### Dependence of the density of W3MoO12 (I4mm) on pressure

At what pressure does the density of W3MoO12 (I4mm) reach 6.323 g/cm³ within 0.010 g/cm³? Runs with PBEsol in VASP settle this. Calculations are available only at 0, 2, 4 and 6 GPa, so the answer must be chosen from these settings.

At 4 GPa, the starting point, the result is 6.394 g/cm³. It is known that pressure raises the density. The present value is too high, so the search moves to 0 GPa and obtains 6.252 g/cm³. The last two points, joined by a straight line, meet the target at roughly 2.0 GPa. The closest available setting is 2 GPa, with a result of 6.326 g/cm³. The target of 6.323 g/cm³ is thereby reached within the tolerance, after three runs in total.